The strain along [100] under uniaxial stress at which the minimum direct gap of ThGeO4 (I4_1/amd) reaches 5.926 eV, within 0.005 eV, was determined by calculations with HSE06 in the unnamed code. Structural relaxation had been carried out beforehand with r2SCAN. The settings at which runs are possible are limited to -3, -2, -1 and 0 %.

At −1 %, the first run gave 5.965 eV. Too high a value was obtained, and one run does not show which way to go. A second run at 0 % gave 5.996 eV.

By a linear estimate through the last two runs, about −2.3 % would be needed. At −2 %, the nearest setting available, 5.929 eV was obtained. The target of 5.926 eV is met within the tolerance, so no further runs were needed.